Searching crystals of space group P3m1 for a chosen band gap

The question: which of 13 crystals of space group P3m1 has a band gap of 2.2 eV, within 0.1 eV? The band gap is calculated with HSE06@PBE in GPAW, for one candidate at a time. Structural relaxation was done first, with PBE, not with the method used for the values here. The table below gives the known mean atomic mass of each candidate.

```
candidate	mean atomic mass (u)
Ga3AsP2	58
Cd8SeS7	75
Al2GaSb2P	66
Zn3SeS2	57
AlGa5As2P4	54
Mg3HgS4	50
Zn4Te2SeS	78
BaSrCaMgGe2O8	40
YAl4BN6	24
Al3Ga3As5P	58
ZnCd3Se4	90
GePbC2	76
Y3GaN4	49
```

Earlier results for crystals of space group P3m1 show a pattern. Those with a higher mean atomic mass mostly have a smaller band gap. This guides our choice.

Al3Ga3As5P comes first. Its band gap is 1.3 eV. The value falls short. We choose Mg3HgS4 next, since its mean atomic mass, 50 u, is lower. It gives 2.2 eV. The search ends here. This crystal is the one.